We have been determining, by calculation with PBEsol in VASP, which biaxial strain in the (001) plane gives FeNi (P4/mmm) a net spin moment per atom of 1.622 μB to within 0.004 μB. The set of settings we were able to run comprises -2, -1, 0, +1 and +2 % and nothing else.

We began at -2 % and obtained 1.526 μB.

Since the first result was too low and had come from a setting at the edge of the range, every remaining candidate lay on a single side of it. The search moved to -1 %, and this run gave 1.569 μB.

The last two runs, joined by a straight line, point to about +0.2 %. At 0 %, the nearest setting we could use, the calculation gave 1.599 μB.

From a linear estimate based on the last two runs we expected the target at about +0.8 %, so we ran at +1 %, the closest setting available, and obtained 1.620 μB.

That is close enough to the target of 1.622 μB, and no further runs were needed.